Using PBEsol in GPAW, I searched for the pressure that brings the lattice parameter c of Al2BN3 (P3m1) to 14.3032 Å, within 0.0060 Å. Runs can be done at 0, 2, 4, 6 and 8 GPa and at no other setting.

The search began at 0 GPa, with a result of 14.3724 Å.

At this point the result was too high. It is known that pressure usually shortens the lattice parameters, and that told me which side to search on. The next setting was 2 GPa, with a result of 14.3389 Å.

A linear estimate from the last two runs points to about 4.1 GPa. I used 4 GPa, the closest available setting, and it gave 14.3066 Å.

Since this lies within the tolerance, no further runs were needed. The search took three runs in total.